Calculations with LDA in Quantum ESPRESSO were made for one candidate after another, to find among 8 crystals of three elements one with an effective electron mass of 0.976 mₑ within 0.020 mₑ. The crystal structures had been relaxed beforehand with r2SCAN+D3(BJ). Values of the minimum direct gap, taken from earlier calculations, were available for all candidates and are listed below.

| candidate | minimum direct gap (eV) |
|---|---|
| La2GeBr2 (R-3m) | 0.403 |
| In2SeS (Cm) | 1.298 |
| Al2SeS (Cm) | 2.074 |
| ZrNCl (R-3m) | 2.068 |
| MoTeSe (P-3m1) | 1.212 |
| MgSn5O6 (Pm) | 1.181 |
| La2GeI2 (R-3m) | 0.325 |
| ZrMo2O8 (C2/m) | 3.031 |

In earlier results for crystals of three elements, those with a larger minimum direct gap had mostly shown a larger effective electron mass. The candidates were selected on this basis. MoTeSe was calculated first and gave 0.587 mₑ. Since the value was below the target, the search moved to a larger minimum direct gap with Al2SeS, at 2.074 eV, which gave 0.454 mₑ. The result for Al2SeS moved away from the target, against the rule of thumb, so the minimum direct gap was not all that counted. The search went on. A result that low called for a larger minimum direct gap. The next candidate, ZrMo2O8, with a minimum direct gap of 3.031 eV, gave 0.968 mₑ. This crystal met the tolerance, and the search stopped after three runs.